# Uniaxial stress of CaTi2PbO6 (P4mm) as a function of strain along [110] under uniaxial stress

At which strain along [110] under uniaxial stress does the uniaxial stress of CaTi2PbO6 (P4mm) reach 5.3 GPa, within 0.5 GPa? Calculations with PBEsol in VASP 6.6.1 answer this. The data set covers -2.4, -1.2, +1.2 and +2.4 % and no other settings.

First run: at -1.2 %, -2.4 GPa.

Because more stretching needs more tensile stress, a value that is too low calls for a move to +2.4 %. The run with +2.4 % gives 5.2 GPa.

That is within the tolerance. In total the search took two runs.